## A target lattice parameter a for KBiO2 (R-3m): search over the pressure

For KBiO2 (R-3m), a lattice parameter a of 3.4666 Å is wanted, within 0.0080 Å. The pressure that gives it is found from PBE calculations in VASP 6.6.1. Calculations can be carried out at 0, 5, 10 and 15 GPa, and at no other settings.

First, 0 GPa is tried. It gives 3.6267 Å. 10 GPa is chosen next. The reason is that the current value is too high and pressure usually shortens the lattice parameters. The run at 10 GPa gives 3.5121 Å. The target is placed at about 14.0 GPa by a straight line through the last two runs. The run at 15 GPa, the nearest setting, gives 3.4713 Å. This lies within the tolerance of the target. The search is finished after three runs.